Target minimum direct gap among crystals of space group R3m

The question is which of 13 crystals of space group R3m reaches a minimum direct gap of 2.90 eV, within 0.10 eV. I compute the candidates one by one with G0W0@PBEsol in VASP 6.6.1. The calculations start from structures previously relaxed with PBEsol. The mean atomic mass of each candidate is already known and is listed below.

```
candidate  mean atomic mass (u)
K3Li3AsP                     31
KNbO3                        36
NaCNO                        16
AlGa3AsP3                    50
MgSiN2                       20
AlInO3                       38
GaInO3                       47
Ga2AsP                       61
AlInAs2                      73
ScGaO3                       33
BaTiO3                       47
Al4SbAs2P                    51
Li3SbTe3S                    70
```

Among crystals of space group R3m, those with a higher mean atomic mass have mostly shown a smaller minimum direct gap in earlier results. I relied on this when selecting candidates.

Starting with Li3SbTe3S, I obtain a minimum direct gap of 1.28 eV. The result is too low. I move to a lower mean atomic mass and try Al4SbAs2P (51 u), which gives 1.60 eV. Too low, so next comes AlInO3 with a lower mean atomic mass of 38 u, giving 4.19 eV. To bring the value down, I pick AlGa3AsP3, with a higher mean atomic mass (50 u), and get 1.71 eV. Since the value is below the target, I choose GaInO3, whose mean atomic mass is lower at 47 u. Its result is 2.96 eV. It matches the target of 2.90 eV, so the search ends with this crystal.